## Search among crystals of two elements for a specified mean nearest-neighbour distance

To find which of 10 crystals of two elements has a mean nearest-neighbour distance of 2.911 Å within 0.030 Å, calculations with PET-MAD-S 1.6 in UPET 0.3.1 were carried out candidate by candidate.

For all candidates, the mean atomic mass is known in advance, as listed below.

<table>
<tr><th>candidate</th><th>mean atomic mass (u)</th></tr>
<tr><td>NbAl2 (P6/mmm)</td><td>48.96</td></tr>
<tr><td>MoC (Cmcm)</td><td>53.98</td></tr>
<tr><td>VN (P-62m)</td><td>32.47</td></tr>
<tr><td>LiAu (R-3m)</td><td>101.95</td></tr>
<tr><td>SiSn (Pmm2)</td><td>73.40</td></tr>
<tr><td>ScTe (P6_3/mmc)</td><td>86.28</td></tr>
<tr><td>AlCu (NiAs type)</td><td>45.26</td></tr>
<tr><td>Al2Ga (Immm)</td><td>41.23</td></tr>
<tr><td>GePb2 (fluorite)</td><td>162.34</td></tr>
<tr><td>SiGe (P6_3mc)</td><td>50.36</td></tr>
</table>

Earlier results for crystals of two elements show that those with a higher mean atomic mass mostly have a larger mean nearest-neighbour distance. This relation was used to guide the choice of candidates.

For AlCu, the first candidate, the calculation gave 2.570 Å. Too low a result led to the choice of a crystal with a higher mean atomic mass, namely ScTe (86.28 u), which yielded 2.921 Å. This crystal was therefore identified as the one sought, after two runs.